Worked solution: matching the uniaxial stress of BaSrZr2O6 (Imm2) by choice of strain along [100] under uniaxial stress

Here I determine the strain along [100] under uniaxial stress at which BaSrZr2O6 (Imm2) reaches a uniaxial stress of 4.2 GPa, within 0.5 GPa, by calculation with PBEsol in VASP. The settings available to me are -2, -1, +1 and +2 %, and nothing in between.

At +1 % I obtain 2.2 GPa. +2 % is the next setting I try, because the value is too low and more stretching needs more tensile stress. It yields 4.4 GPa. This is within the tolerance, so the search ends here after two runs. Interpolation between the runs places exactly 4.2 GPa near +1.91 %.